Among 9 tin-doped crystals, we seek one with a substitution energy of 3.92 eV ± 0.20 eV, computing candidates in turn with PBEsol using VASP.

Previously calculated changes in volume per atom of the candidates are given below.

| candidate | crystal structure | defect | change in volume (%) |
|---|---|---|---|
| RbSr3AsSe2 | P4/mmm | Sn-doped, cell of 28 atoms | 1.7 |
| Mg16ScAl12 | I-43m | Sn-doped, cell of 29 atoms | 0.8 |
| PbO2 | P4_2/mnm | Sn-doped, cell of 24 atoms | −1.9 |
| LaPtSb | half-Heusler | Sn-doped, cell of 24 atoms | 0.3 |
| AlBiO3 | R3c | Sn-doped, cell of 40 atoms | −0.4 |
| TaMoN2 | P-3m1 | Sn-doped, cell of 36 atoms | 2.0 |
| HfTaNb2C4 | P4/mmm | Sn-doped, cell of 32 atoms | 1.3 |
| AlGaSbAs | Pmm2 | Sn-doped, cell of 32 atoms | 2.0 |
| Al3In2AsP4 | R3m | Sn-doped, cell of 40 atoms | −0.1 |

Earlier results for tin-doped crystals show that a larger change in volume per atom mostly goes with a higher substitution energy, which guides the choice.

First, Sn-doped RbSr3AsSe2 is calculated: 1.57 eV. The result falls short of the target. Next is Sn-doped TaMoN2, with a larger change in volume per atom of 2.0 %, which yields 3.87 eV. The search stops here: this is the crystal sought.